For 11 crystals of space group P31m, the maximum zone-centre phonon frequency without LO shift is computed candidate by candidate with PBE in VASP until one reaches 484 cm⁻¹ within 20 cm⁻¹.

Earlier calculations give the volume per atom of each candidate:

| candidate | volume per atom (Å³) |
|---|---|
| Si5GeC6 | 10.8 |
| Al2In3BN6 | 12.3 |
| AlGa2In3As6 | 26.6 |
| TiWN | 12.2 |
| Si5Ge | 20.9 |
| AlGa2In3Sb6 | 33.2 |
| AlGa2In3P6 | 23.6 |
| Al3Ga2InSb6 | 31.1 |
| Al5InSb6 | 31.2 |
| ZrSi5C6 | 11.3 |
| Al5InAs6 | 24.4 |

Previous results for crystals of space group P31m establish a tendency for the maximum zone-centre phonon frequency without LO shift to be lower where the volume per atom is larger. The search makes use of this.

1. Starting with Si5GeC6, the maximum zone-centre phonon frequency without LO shift is 826 cm⁻¹.
2. The next candidate, Al5InAs6, has a larger volume per atom of 24.4 Å³, chosen because the last result was too high. Its result is 348 cm⁻¹.
3. A linear estimate in volume per atom gives about 20.5 Å³. The best match left is Si5Ge (20.9 Å³), with 487 cm⁻¹.

This crystal is therefore identified as the one sought, and no further candidates are examined.